Which strain along [0001] under uniaxial stress gives ScAlO3 (R32) a mean nearest-neighbour distance of 1.975 Å? A deviation of up to 0.001 Å is accepted. The mean nearest-neighbour distance is calculated with PBE in GPAW. The choice of setting is limited to -2.4, -1.2, 0, +1.2 and +2.4 %.

We start at +1.2 % and get 1.979 Å. So far the result is too high. We know that stretching a crystal usually moves its atoms apart. That points to 0 %, which gives 1.975 Å. This meets the target, 1.975 Å, within the tolerance. The search took two runs.